Looking for the share of Si replaced by Ge that gives Si (diamond) the wanted Young's modulus

Goal for Si (diamond): find the share of Si replaced by Ge at which its Young's modulus reaches 145 GPa, within 2 GPa. We calculate this with PBEsol in the unnamed code. The available settings are limited to 0, 25, 50, 87.5 and 100 %, and the answer must be sought among these.

Run 1 at 50 % gives 139 GPa. That is too low, and one run doesn't show which way to go, so we tried 25 % next. It gives 145 GPa. That is within the tolerance, so the search stops here after two runs.